# Tuning the volume per atom of SrMg (CsCl type) through the pressure

Calculations with PBE in VASP locate the pressure at which the volume per atom of SrMg (CsCl type) comes to 35.619 Å³, accepting a deviation of 0.300 Å³. We compute this quantity only at 0, 1, 2 and 4 GPa.

The first run, at 1 GPa, gives 34.976 Å³. Because pressure lowers the volume per atom and the present value is too low, we choose 0 GPa as the next setting. It gives 36.628 Å³. Neither 0 GPa nor 1 GPa yields a result within the tolerance, although the target of 35.619 Å³ lies between them. We report 1 GPa as the closest, with 34.976 Å³, and a straight line through both results meets the target at about 0.6 GPa.